**Locating the pressure at which InI (Cmcm) attains a given transverse speed of sound**

The pressure at which the transverse speed of sound of InI (Cmcm) attains 1.368 km/s, within 0.010 km/s, was located by means of PET-OMAD-S calculations in UPET 0.3.1. Runs are available at 0, 1, 2, 3 and 4 GPa and at no other settings.

The search started at 2 GPa, where the value obtained was 1.416 km/s. The result lies above the target. To establish the trend, a second point was calculated at 3 GPa, giving 1.484 km/s. A straight line through the last two points reaches the target at about 1.3 GPa. The nearest available setting is 1 GPa, which gave 1.375 km/s. The result is within the tolerance, and no further runs were needed. In total the search took three runs.